An elastic constant C11 of 258.2 GPa is wanted, within 10.0 GPa. The candidates are 16 crystals of two elements. Each is calculated in turn, with optB88-vdW in SIESTA 5.4.2. For each candidate, formation energy has already been calculated. The results are given in the table.

| candidate | structure | formation energy (eV/atom) |
|---|---|---|
| ScS | rock salt | −2.22 |
| IrPb | P6/mmm | 0.40 |
| GaN | zinc blende | −0.75 |
| LaCd | CsCl type | −0.34 |
| CoSi2 | fluorite | −0.36 |
| ZrO2 | P4_2/nmc | −3.80 |
| NaPt2 | cubic Laves | −0.42 |
| NiSn | CsCl type | 0.20 |
| TiN | rock salt | −2.19 |
| NaCu2 | cubic Laves | 0.04 |
| TiPt3 | Cu3Au type | −0.88 |
| SrGe2 | I4/mmm | −0.35 |
| Na2Zn | I4/mcm | 0.00 |
| CdS | wurtzite | −0.80 |
| WP | WC type | −0.35 |
| SrO | rock salt | −3.25 |

For crystals of two elements, earlier results indicate that a higher formation energy mostly goes with a lower elastic constant C11. The candidates are chosen with this in mind.

The search begins with CdS. It gives 79.9 GPa.

The value is too low. The next candidate, ScS, has a lower formation energy (−2.22 eV/atom). For it, 251.6 GPa is obtained.

This is the crystal that was looked for, and the search ends.